**Finding a crystal with a set minimum direct gap among crystals of space group Imm2 that contain arsenic**

Which of 10 crystals of space group Imm2 that contain arsenic had a minimum direct gap of 1.5 eV, within 0.1 eV? We calculated one candidate after another with MS2 in GPAW. Structural relaxation had been done separately, with PBE.

For guidance, the mean atomic mass was already available for every candidate, as listed.

| candidate | mean atomic mass (u) |
|---|---|
| Al2InAs2P | 58.3 |
| In5AsP4 | 77.3 |
| Ga5AsP4 | 54.7 |
| Al2GaAs2P | 50.8 |
| AlGaInAs3 | 72.7 |
| Al4GaAs2P3 | 42.0 |
| Al3Sb2As | 66.6 |
| AlGa2As2P | 57.9 |
| Al2BAs2P | 40.9 |
| Ga2InAs2P | 72.5 |

For crystals of space group Imm2 that contain arsenic, a higher mean atomic mass had mostly come with a smaller minimum direct gap in earlier results, so the search followed that trend.

1. The search began with AlGaInAs3, at 0.7 eV.
2. The result was below the target, so Ga5AsP4 came next, at a lower mean atomic mass of 54.7 u. It gave 1.8 eV.
3. The linear estimate pointed to a mean atomic mass of about 59.6 u. Among the remaining candidates, Al2InAs2P was nearest with 58.3 u, and it gave 1.9 eV.
4. Al2InAs2P did not follow the rule of thumb, and its result moved away from the target. The mean atomic mass was clearly not all that mattered, and we kept going. To bring the value down, we picked Al3Sb2As, with a higher mean atomic mass of 66.6 u, and obtained 1.5 eV.

That matched the target of 1.5 eV, so the search stopped after four runs.